Which of 14 crystals that contain nitrogen has a minimum direct gap of 0.48 eV, within 0.10 eV? We calculate the minimum direct gap for one candidate at a time, using LDA in Quantum ESPRESSO. The crystal structures were relaxed beforehand with PBEsol, a different method from the one used for these values.

The table below gives the mean atomic mass of each candidate, which is known in advance.

```
candidate          mean atomic mass (u)
YAl5N6 (P3m1)                        26
GaAlN2 (R-3m)                        31
ZnBe2N2 (P-3m1)                      22
GaInN2 (R3m)                         53
Li12WMoN8 (P-4m2)                    22
AlIn3N4 (P-43m)                      53
Al4InBN6 (P3m1)                      26
Sc3Al2InN6 (P3m1)                    32
AlGaIn2N4 (P3m1)                     48
GaInN2 (Cm)                          53
Sc3GaN4 (Pmmm)                       33
Al2Ga3InN6 (P3m1)                    38
Al4GaInN6 (P3m1)                     31
ScAl3N4 (P3m1)                       23
```

We can make use of earlier results for crystals that contain nitrogen. In those, the mean atomic mass and the minimum direct gap mostly move in opposite directions, so a higher mean atomic mass points to a smaller minimum direct gap. We begin with GaInN2 (R3m). Its minimum direct gap comes out as 0.27 eV. That is too low, so next we pick a crystal with a lower mean atomic mass: AlGaIn2N4, at 48 u. It gives 0.54 eV. This crystal meets the target of 0.48 eV. The search took two runs.